The work function of films that contain oxygen and a search for a chosen value

This search asks which of 14 films that contain oxygen reaches a work function of 1.3 eV, within 0.1 eV. We use PBE in SIESTA and calculate one candidate at a time.

Earlier calculations already give the mean nearest-neighbour distance of each candidate, as listed in the following table.

```json
[
  {"candidate": "BaSrCuO3(010)", "crystal structure": "Imm2", "film": "6.0 Å", "mean nearest-neighbour distance (Å)": 2.1743},
  {"candidate": "RhO2(001)", "crystal structure": "rutile", "film": "7.7 Å", "mean nearest-neighbour distance (Å)": 1.9207},
  {"candidate": "NiO(110)", "crystal structure": "–", "film": "9 Å, Ni at the surface", "mean nearest-neighbour distance (Å)": 1.9832},
  {"candidate": "LiTaO3(010)", "crystal structure": "Cmcm", "film": "11.3 Å", "mean nearest-neighbour distance (Å)": 1.8903},
  {"candidate": "PtIrO4(010)", "crystal structure": "Cmmm", "film": "12.9 Å", "mean nearest-neighbour distance (Å)": 1.9831},
  {"candidate": "Ti2O(11-20)", "crystal structure": "CdI2 type", "film": "8.9 Å", "mean nearest-neighbour distance (Å)": 2.0603},
  {"candidate": "Ba2CuO3(001)", "crystal structure": "Immm", "film": "12.9 Å", "mean nearest-neighbour distance (Å)": 2.2268},
  {"candidate": "CuO(101)", "crystal structure": "P4_2/mmc", "film": "12.6 Å", "mean nearest-neighbour distance (Å)": 1.9196},
  {"candidate": "MgZn2CdO4(010)", "crystal structure": "Amm2", "film": "4.0 Å", "mean nearest-neighbour distance (Å)": 1.9748},
  {"candidate": "LiO2(001)", "crystal structure": "Pnnm", "film": "6.6 Å", "mean nearest-neighbour distance (Å)": 1.5757},
  {"candidate": "CdNi2O3(110)", "crystal structure": "–", "film": "9 Å, Cd at the surface", "mean nearest-neighbour distance (Å)": 1.9900},
  {"candidate": "Si4SeO7(110)", "crystal structure": "–", "film": "12 Å, Se at the surface", "mean nearest-neighbour distance (Å)": 1.8228},
  {"candidate": "LiNiSO(11-20)", "crystal structure": "R3m", "film": "4.6 Å", "mean nearest-neighbour distance (Å)": 1.9657},
  {"candidate": "RbBaAg2O4(001)", "crystal structure": "–", "film": "9 Å, Rb at the surface", "mean nearest-neighbour distance (Å)": 2.2028}
]
```

Among films that contain oxygen, earlier results show that the work function is mostly smaller when the mean nearest-neighbour distance is larger. This guided which candidate we tried. Our first choice is LiNiSO(11-20), with a calculated work function of 4.7 eV. Since we are above the target, we look for a larger mean nearest-neighbour distance. For Ba2CuO3(001) it is 2.2268 Å, and the result is 1.3 eV. So this is the crystal that was sought, and the search ends at this point.